We search 12 arsenic-doped crystals for a substitution energy of 2.09 eV, within 0.08 eV. One candidate is calculated at a time, with r2SCAN+D4 in the unnamed code. Below is the change in volume per atom for each candidate. These values come from earlier calculations.

```
candidate	crystal structure	defect	change in volume (%)
Li2Se	antifluorite	As-doped, cell of 48 atoms	0.4
Ga2TeSe2	I4_1md	As-doped, cell of 30 atoms	-0.6
Ga2S3	Cc	As-doped, cell of 40 atoms	0.7
BaAl2Se2S2	Cccm	As-doped, cell of 28 atoms	0.8
Ga3InSe3S	P3m1	As-doped, cell of 32 atoms	-0.8
InN	wurtzite	As-doped, cell of 48 atoms	-0.5
Ga3InSeS3	P3m1	As-doped, cell of 32 atoms	-0.5
Sr2Ca2BiSbO	I4mm	As-doped, cell of 35 atoms	-1.5
Sr5TeSe4	I4/m	As-doped, cell of 40 atoms	0.3
BN	wurtzite	As-doped, cell of 72 atoms	3.3
CuInS2	I-42d	As-doped, cell of 32 atoms	2.3
GaS	R-3m	As-doped, +2.4% biaxial strain in the (0001) plane, cell of 64 atoms	-0.7
```

In earlier results for arsenic-doped crystals, the change in volume per atom and the substitution energy mostly rise together. A larger change in volume per atom points to a higher substitution energy. This guides the search. First candidate: As-doped Ga2TeSe2. Result: 1.32 eV. The result is below the target. Next is As-doped InN, whose change in volume per atom is larger, at -0.5 %. It gives 2.08 eV. This is the one that was looked for. The search stops after two runs.